Calculations with LDA in FLEUR MaX-R8.1 are used to identify, among 9 crystals that contain zirconium, a crystal with a Fermi velocity of 1.8 ×10⁵ m/s, within 0.1 ×10⁵ m/s. Candidates are taken one at a time. Before these calculations, the structures had been relaxed with PBE+D3(BJ).

The following table gives the known mean atomic mass of every candidate.

| candidate | structure | mean atomic mass (u) |
|---|---|---|
| ZrMoPBr | Pmm2 | 75 |
| ZrTiBr2 | P3m1 | 75 |
| YZrCl2 | R3m | 63 |
| ZrMoPI | Pmm2 | 86 |
| ZrTe2 | CdI2 type | 115 |
| ZrMoPCl | Pmm2 | 63 |
| ZrSeS | R3m | 67 |
| ZrBr | R-3m | 86 |
| ZrTeSe | P3m1 | 99 |

Among crystals that contain zirconium, earlier calculations indicate that those with a higher mean atomic mass generally also have a higher Fermi velocity, and the selection was made on this basis. The first calculation, for YZrCl2, yields a Fermi velocity of 1.0 ×10⁵ m/s. The value falls short of the target. The next candidate therefore has a higher mean atomic mass: ZrMoPBr, at 75 u, which gives 2.3 ×10⁵ m/s. A linear estimate based on the two most recent results suggests a mean atomic mass near 70 u. Calculated next is ZrSeS, the nearest remaining at 67 u, giving 1.8 ×10⁵ m/s. As the result lies within the tolerance, the search ended with this crystal.